For TiSiO4 (Cmmm), we look for the share of O replaced by F that brings the lattice parameter b to 6.3426 Å, within 0.0200 Å. Each setting is calculated with PBE, using Quantum ESPRESSO 7.5. Possible runs are restricted to the settings 0, 6.25, 12.5 and 25 %.

We start at 6.25 % and obtain 6.4272 Å. This is too high, and one run does not show which way to go, so a second run is made at 25 %. It gives 6.6982 Å. A straight line through the last two runs reaches the target at about 0.4 %. The nearest available setting is 0 %, which gives 6.3497 Å. This meets the target: at 0 % the value is 6.3497 Å. The search took three runs.

Below is the full list of runs, in the same order as they were made.

```
share replaced (%)   b (Å)
6.25                6.4272
25                  6.6982
0                   6.3497
```